Which thickness of a film with (110) faces yields a surface energy of 1.797 J/m² (within 0.004 J/m²) for Hf3TiC4 (P4/mmm)? We answer with PET-MAD-S 1.6 calculations in UPET. Runs are possible at 4.5, 6.8, 9.1 and 11.4 Å, and at no other setting.

We start at 4.5 Å and obtain 1.886 J/m². We start at the end of the available settings, and the value comes out too high. The remaining settings all lie on one side, so we take 9.1 Å next and find 1.814 J/m². We continue in the same direction to 11.4 Å and get 1.798 J/m². The search ends at 11.4 Å, where the value of 1.798 J/m² meets the target, after three runs.